Calculations with PET-MAD-S 1.6 in UPET 0.3.1 determine the pressure at which ScAg (CsCl type) has a change in volume per atom of -4.438 %, to within 0.500 %. The available settings are limited to 2.5, 5, 7.5 and 10 GPa.

Starting at 2.5 GPa, the calculation gives -2.964 %. Run one sat at the edge of the available settings and came out too high. With one side left to search, 7.5 GPa is next. Result: -7.672 %.

The last two runs, joined by a straight line, put the target near 4.1 GPa. The run at 5 GPa, the closest setting available, gives -5.460 %. The search stops with no accepted setting. The results for 2.5 GPa and 5 GPa, which are neighbouring settings, enclose the target of -4.438 %, but both miss the tolerance. 5 GPa gives the nearest value, -5.460 %. A linear estimate places the target near 4.0 GPa.

Runs, in order of execution:

```
pressure (GPa),change in volume (%)
2.5,-2.964
7.5,-7.672
5,-5.460
```